The question is at which biaxial strain in the (0001) plane the density of B2AsP (P3m1) reaches 4.13 g/cm³, within 0.02 g/cm³. Calculations with GFN1-xTB in tblite answer it. Calculations are available only at -2.4, -1.2, 0, +1.2 and +2.4 %, so the answer must be chosen from these settings.

A first calculation at 0 % yields 4.23 g/cm³. The value so far is too high. Since stretching a crystal usually lowers its density, the next run uses +2.4 %, which gives 4.05 g/cm³. A straight line through the two latest results gives about +1.3 % for the target. The nearest available setting, +1.2 %, yields 4.14 g/cm³. This meets the target of 4.13 g/cm³ within the tolerance, and no further runs are needed.

A complete list of the runs, in the order they were made, appears in the table below.

| strain (%) | density (g/cm³) |
|---|---|
| 0 | 4.23 |
| 2.4 | 4.05 |
| 1.2 | 4.14 |